Target: a band gap of 4.4 eV, within 0.1 eV. Candidates: 8 crystals of space group R32. Method: B3LYP in VASP 6.6.1, one candidate per run. The input structures were relaxed with PBE prior to this work.

The table below gives the mean atomic mass for each candidate.

| candidate | mean atomic mass (u) |
|---|---|
| CaZrAl2O6 | 28 |
| YGaO3 | 41 |
| YInO3 | 50 |
| SrZrAl2O6 | 33 |
| ZrAl2PbO6 | 45 |
| BaZrAl2O6 | 38 |
| MgZrAl2O6 | 27 |
| YAlO3 | 33 |

Earlier results show that band gaps of crystals of space group R32 mostly fall as their mean atomic masses rise. The choice of candidates follows this. The search starts with YAlO3, which gives 6.2 eV. Too high. Moving to a higher mean atomic mass, the next run is YInO3 (mean atomic mass 50 u), with a result of 4.4 eV. This crystal is the one sought, and the search ends.